Choosing the biaxial strain in the (0001) plane that gives Ga3InSb4 (P3m1) a target mean nearest-neighbour distance

The task in this exercise is to find the biaxial strain in the (0001) plane that brings the mean nearest-neighbour distance of Ga3InSb4 (P3m1) to 2.7499 Å, to within 0.0030 Å, using PBE as implemented in CP2K 2026.2. Calculations are available only at the following settings: -3, -1.5, 0, +1.5 and +3 %.

A first calculation at −1.5 % returns 2.7102 Å. Physics tells us that stretching a crystal usually moves its atoms apart. With the current value too low, the search moves to +1.5 %, which gives 2.7374 Å. Next, a straight line through the two latest points suggests about +2.9 %. The nearest available choice, +3 %, yields 2.7479 Å. That value lies close enough to the target of 2.7499 Å, and the search stops after three runs.